**Search over pressure for a wanted maximum zone-centre phonon frequency without LO shift in BaIBr (half-Heusler)**

Runs with PBEsol in GPAW are to find the pressure at which the maximum zone-centre phonon frequency without LO shift of BaIBr (half-Heusler) is 122 cm⁻¹, within 2 cm⁻¹. Only 0, 2, 4 and 8 GPa are available as settings.

Beginning at 0 GPa: 95 cm⁻¹.

Too low at the first run, which used the outermost setting. The next run therefore uses 4 GPa and gives 121 cm⁻¹.

This lies within tolerance. No further runs are needed.